The question is which biaxial strain in the (111) plane gives ZnSe (zinc blende) a minimum direct gap of 1.08 eV, with a tolerance of 0.01 eV. AM05 calculations in VASP settle it. The available settings are -1, 0, +1 and +2 %. No other setting can be run.

At 0 %, the first calculation gives 1.30 eV. That is too high, and one run does not show which way to go, so a second run follows at -1 %. It gives 1.32 eV. Since the last step went the wrong way, the next run is at +1 %, on the opposite side. It gives 1.19 eV. A linear estimate puts the target at roughly +2.7 %, so the next run is at +2 %, the closest setting. It gives 1.08 eV. That result is within the tolerance, and the search stops after four runs.

For reference, the runs described so far are listed below in the order of their execution.

```
strain (%)  minimum direct gap (eV)
0                              1.30
-1                             1.32
1                              1.19
2                              1.08
```